Strain along [110] under uniaxial stress required for a given band gap of ZnS (zinc blende)

At which strain along [110] under uniaxial stress does ZnS (zinc blende) attain a band gap of 3.297 eV, within 0.007 eV? The question was addressed by a series of HSE06 calculations in VASP 6.6.1. These calculations start from structures relaxed with a different method, r2SCAN. The runs are restricted to the settings 0, +1, +2 and +3 %.

The first setting tested was 0 %, giving 3.397 eV.

A value that was too high was obtained with the first run, which used an extreme setting. Settings on one side only are left to be tried. +2 % was run next and yielded 3.302 eV. The required value of 3.297 eV is reproduced within the tolerance. No further settings were tried.